**Dependence of the in-plane stress of Sc4InN5 (R-3m) on biaxial strain in the (0001) plane**

Target: in-plane stress of Sc4InN5 (R-3m) equal to -10.06 GPa ± 0.90 GPa, varying the biaxial strain in the (0001) plane. Method: MACE-MPA-0, run in MACE 0.3.16. The set of permitted settings is restricted to -2, -1, +1 and +2 %.

A first calculation at -1 % returns -4.75 GPa. Present result: too high. Relevant relation: more stretching needs more tensile stress. Next setting: -2 %. Result at -2 %: -9.92 GPa. The result lies within the tolerance, so the search ends here.